The aim is to find, among 8 crystals that contain potassium, one whose minimum direct gap equals 2.2 eV within 0.2 eV. Candidates are calculated one at a time with G0W0@PBE, using VASP. Prior to these calculations, the structures were relaxed with PBEsol.

For each candidate, the mean atomic mass is available in advance, as listed below.

| candidate | mean atomic mass (u) |
|---|---|
| CsK2Sb (Heusler) | 83.2 |
| K3BaSe2I (P4/mmm) | 77.1 |
| KMgHBr2 (Pmmm) | 44.8 |
| K2GeF6 (P-3m1) | 29.4 |
| K2Pt (antifluorite) | 91.1 |
| KLaTi2O6 (Amm2) | 37.0 |
| K3IO (Pm-3m) | 52.0 |
| K2Te (antifluorite) | 68.6 |

Earlier results for crystals that contain potassium link a higher mean atomic mass to a smaller minimum direct gap in most cases, and the candidates are chosen accordingly.

The first candidate is KMgHBr2, with a calculated minimum direct gap of 6.6 eV. To lower the result, we select K3BaSe2I, with a higher mean atomic mass of 77.1 u. Its value is 2.1 eV. This matches the target of 2.2 eV, so the search ends with this crystal.